Among 12 crystals that contain aluminium, a crystal with an effective electron mass of 0.32 mₑ, within 0.05 mₑ, was sought. Candidates were calculated one after another using PBE in GPAW. For each candidate, band gap was available from earlier calculations and is shown here.

```
candidate           band gap (eV)
LaLuAl2O6 (I-42m)            3.87
Al4N3F3 (C2)                 2.87
YTaNbAlO8 (P2)               3.38
AlGa3P4 (Cm)                 1.45
Al5InP6 (P3m1)               1.41
Al4As3P (I-42m)              1.40
Al2Tl2SO3 (R-3m)             1.60
Cs2AlAgBr6 (Fm-3m)           1.18
SrTiAl2O6 (R32)              1.87
AlBN2 (R3m)                  3.17
ScAlSb2 (R3m)                0.86
Al8GaInAs10 (Cm)             1.20
```

Earlier results for crystals that contain aluminium showed that those with a larger band gap mostly had a larger effective electron mass. This guided the choice of candidates.

1. The first calculation, for Al5InP6, gave 0.40 mₑ.
2. Since the last result exceeded the target, Al8GaInAs10 was tried next, as its band gap of 1.20 eV was smaller. It gave 0.09 mₑ.
3. A straight line through the last two results gave about 1.36 eV for the band gap at the target. The candidate left closest to this was Al4As3P, at 1.40 eV, and it gave 0.31 mₑ.

Its result lay close enough to the target of 0.32 mₑ, so this was the crystal that was looked for.